At which strain along [100] under uniaxial stress does the mean nearest-neighbour distance of AlGaSbAs (Pmm2) come to 2.5521 Å, within 0.0010 Å? This is determined here by calculations with PBE, carried out in VASP 6.6.1. Only the settings -2, -1, 0, +1 and +2 % were available for the runs.

At 0 %, the first calculation gives a value of 2.5588 Å. At this point the result is too high. It is known that stretching a crystal usually moves its atoms apart. This points the search toward -1 %, where the value is 2.5520 Å.

The value is close enough to the target, and the search ends after two runs. An interpolation between the calculated points places the exact value of 2.5521 Å at about -0.99 %.